To find a crystal with a band gap of 1.4 eV (within 0.2 eV) among 13 crystals that contain strontium, I ran r2SCAN+SOC calculations in the unnamed code, one candidate after another. The candidates' mean nearest-neighbour distances, from calculations done earlier, are set out in this table:

| candidate | mean nearest-neighbour distance (Å) |
|---|---|
| SrTiO3 (R-3) | 1.9995 |
| SrAlGe (P-6m2) | 2.8019 |
| Ba2Na3SrP3 (Amm2) | 3.0690 |
| Sr2HfSnO6 (Fm-3m) | 2.2079 |
| NaSrP (P-62m) | 3.0119 |
| Sr2Ti2Sb2OF2 (I4/mmm) | 2.4237 |
| SrWS4 (I4_1/a) | 2.3453 |
| SrBi2O6 (P-31m) | 2.1625 |
| Sr2LiReO6 (Fm-3m) | 2.0691 |
| Sr4Sn2BiSbP4 (I4mm) | 2.6763 |
| SrGeF6 (Fm-3m) | 1.8748 |
| SrNi2Ge2 (I4/mmm) | 2.5388 |
| SrPd2 (cubic Laves) | 2.9374 |

Within crystals that contain strontium, earlier results point to a smaller band gap for those with a larger mean nearest-neighbour distance in most cases, so I used that as a guide.

The search began with SrNi2Ge2, giving 0.0 eV.

With the result too low, I turned to SrWS4, which has a smaller mean nearest-neighbour distance (2.3453 Å), and obtained 1.4 eV.

So this is the crystal in question, and the search ended after two runs.